Using UPET with PET-OMAD-S, we searched for the biaxial strain in the (001) plane that brought the mean nearest-neighbour distance of ZnGa2CdCu2S6 (P1) to 2.2688 Å, within a tolerance of 0.0020 Å. Only the settings -2.4, -1.2, 0, +1.2 and +2.4 % were available for the calculations.

At 0 %, the initial run resulted in 2.2918 Å.

Because stretching a crystal usually moves its atoms apart and the last result was too high, the search proceeded to -2.4 %. This run gave 2.2688 Å. The target of 2.2688 Å was thus met within the tolerance, and no further runs were made.